To find which of 11 crystals that contain silver reaches a maximum zone-centre phonon frequency without LO shift of 214.7 cm⁻¹ (within 20.0 cm⁻¹), candidates were run one by one with PET-OMat-S in UPET.

Earlier calculations give the volume per atom for every candidate, as listed below.

```
candidate    structure  volume per atom (Å³)
Li2AlAg          F-43m                 15.68
In2Co2AgAu       P-6m2                 17.26
CrAgTe2          P-3m1                 24.06
AlAg3       Cu3Au type                 17.14
TiAgGe           P-62m                 17.02
Li4InAgGe2        R-3m                 16.31
NaAgH2S2          Pccm                 20.66
CoCuAgSn          Pmmm                 15.28
InAgSe2         P4/nmm                 23.27
MnFeAgO4          Imma                 11.98
Ag4TeSe5          I4/m                 22.42
```

Earlier results for crystals that contain silver show that those with a larger volume per atom mostly have a lower maximum zone-centre phonon frequency without LO shift. This guides the choice of candidates.

1. A first calculation for In2Co2AgAu returns 187.3 cm⁻¹.
2. With the result too low, the search moves to TiAgGe, whose volume per atom is 17.02 Å³, a smaller value. It yields 225.7 cm⁻¹.

Target of 214.7 cm⁻¹ met. This crystal is the one the search was after.